From a set of 13 crystals that contain phosphorus, a crystal with a band gap of 0.42 eV, within 0.06 eV, is to be found by successive WC calculations with Elk. The crystal structures had been relaxed beforehand with PBE. For every candidate, the mean atomic mass is already available and is listed below.

```
candidate	structure	mean atomic mass (u)
GaBPN	P3m1	31.4
Al2SbP	R-3m	51.7
AlP	zinc blende	29.0
InP	R-3m	72.9
Ga2SbP	R-3m	73.0
Ga4Sb3P	P-43m	84.4
BP	wurtzite	20.9
In2SbP	R-3m	95.6
BP	zinc blende	20.9
InB3P4	P-43m	33.9
K2Ca2AsP	P4mm	44.0
GaP	zinc blende	50.3
Al4AsP3	P-43m	34.5
```

Candidates are selected on the basis that, for crystals that contain phosphorus, earlier results mostly link a higher mean atomic mass with a smaller band gap.

The search begins with Ga4Sb3P, for which a band gap of 0.00 eV is calculated.

The value falls short of the target, so a candidate with a lower mean atomic mass is chosen. For InP (72.9 u), 0.38 eV is obtained.

This crystal is therefore the one sought, and the search was ended after two runs.